**Search for the pressure at which MgPbS2 (R3m) reaches a target mean nearest-neighbour distance**

It is to be determined at which pressure the mean nearest-neighbour distance of MgPbS2 (R3m) reaches 2.4883 Å, within 0.0040 Å. This is answered by calculations with LDA in SIESTA. Runs are possible at the following settings only: 0, 1.5, 3 and 6 GPa.

The search is started at 0 GPa, where 2.5372 Å is found. The next setting is 3 GPa, since the value so far is too high and pressure usually brings the atoms closer together. The run with 3 GPa returns 2.4894 Å. This is within the tolerance around the target of 2.4883 Å, and the search is ended after two runs.